**A search over films with (001) faces for a target ionisation energy**

The goal is an ionisation energy of 8.01 eV, within 0.10 eV. The candidates are 9 films with (001) faces. We compute them one by one using PBE+D3 in VASP. All structures had already been relaxed with PBEsol. The values here were calculated on those structures.

The table below lists the band gap for each candidate. These values come from earlier calculations.

```
candidate,crystal structure,film,band gap (eV)
Al2O3(001),C2/m,21.9 Å,2.8
SiGe7(001),C2/m,"8.0 Å, H-capped",1.1
Ba2PbO4(001),I4/mmm,13.3 Å,1.6
SnS2(001),Fd-3m,10.4 Å,0.9
Sr2Cd3O5(001),–,"12 Å, Sr at the surface",0.7
Mg2Cd3O5(001),–,"12 Å, Mg at the surface",0.6
SiO2(001),P4_12_12,7.0 Å,3.6
TeO2(001),P4_32_12,5.6 Å,1.2
K4NaCl5(001),I4/m,12.3 Å,5.0
```

For films with (001) faces, a larger band gap mostly goes with a higher ionisation energy. That is what earlier results show. So it guides which candidate we pick.

First up is Sr2Cd3O5(001), which gives 2.95 eV.

That is too low. So we want a crystal whose band gap is larger. We take SiO2(001), with a band gap of 3.6 eV. It gives 8.06 eV.

This is close enough to 8.01 eV. So this crystal is the one we wanted.